The question is which biaxial strain in the (0001) plane brings the density of Ga2In3P5 (R3m) to 4.35 g/cm³, within 0.02 g/cm³. Runs with GFN1-xTB in tblite are used to find it. The available runs cover the settings -4.5, -3, -1.5 and 0 %. No other setting can be run.

The search begins at 0 %, which gives 4.32 g/cm³.

The value obtained so far was too low. It is known that stretching a crystal usually lowers its density. The next run therefore used −1.5 %, on the side this points to. It gave 4.40 g/cm³. The target of 4.35 g/cm³ is not reached within the tolerance by any available setting. It lies between the results for −1.5 % and 0 %, which are neighbours in the range. The result for 0 % is nearer, at 4.32 g/cm³. A linear estimate puts the target at about −0.6 %.